We want to find the pressure at which the density of states near the Fermi level of YNi (Pnma) comes to 0.74 states/eV per atom, to within 0.01 states/eV per atom, using PBEsol calculations in Quantum ESPRESSO 7.5. The calculations can be done at 0, 2.5, 5 and 10 GPa and at no other settings.

The first run, at 5 GPa, gives 0.71 states/eV per atom.

The value is below the target. With only one point we cannot yet see the direction, so the next run was at 2.5 GPa, giving 0.74 states/eV per atom. That meets the target of 0.74 states/eV per atom within the tolerance, which ends the search after two runs.